Among 8 crystals that contain titanium, a crystal is sought with a formation energy of −1.467 eV/atom, within a tolerance of 0.100 eV/atom. The formation energy of each candidate is calculated in turn with MACE-MPA-0, using MACE. Earlier calculations provide the mean nearest-neighbour distance for every candidate, as given in the following table.

\begin{tabular}{lr}
\hline
candidate & mean nearest-neighbour distance (Å) \\
\hline
Ti2TaAl3 (Pmmm) & 2.7931 \\
Ti2NbN3 (C2/m) & 2.1169 \\
SrTi2SnO6 (Amm2) & 1.9827 \\
TiCuAgRu (P4mm) & 2.6135 \\
TiNiSi4 (R-3m) & 2.3822 \\
SrTiNi2Sb2 (R3m) & 2.5738 \\
Ti4AlInN2 (P-6m2) & 2.2936 \\
TiSiO4 (R-3m) & 1.6984 \\
\hline
\end{tabular}

Among crystals that contain titanium, a larger mean nearest-neighbour distance has in earlier results mostly gone together with a higher formation energy. The search draws on this tendency.

The first calculation, for TiSiO4, gives a formation energy of −2.992 eV/atom.

Since the value falls short of the target, the next candidate should have a larger mean nearest-neighbour distance. The choice falls on Ti2NbN3 (2.1169 Å), which gives −1.517 eV/atom.

This crystal is therefore the one sought, and the search ends.